At which strain along [0001] under uniaxial stress does the density of YScAlN3 (P3m1) come to 5.054 g/cm³, within 0.006 g/cm³? Calculations with PBEsol in Quantum ESPRESSO 7.5 answer this. Runs are available only at the following settings: -2, -1, 0, +1 and +2 %.

A first run at 0 % yields 4.996 g/cm³. The value so far is too low. Since stretching a crystal usually lowers its density, the next setting to try is -1 %, and it gives 5.026 g/cm³. The last two runs, joined by a straight line, give an estimate of about -1.9 %. The next run therefore goes to -2 %, the nearest available setting, giving 5.056 g/cm³. This result is close enough to the target of 5.054 g/cm³, and the search stops after three runs.

The table below lists all of these runs in the order in which they were made.

```
strain (%)  density (g/cm³)
0                     4.996
-1                    5.026
-2                    5.056
```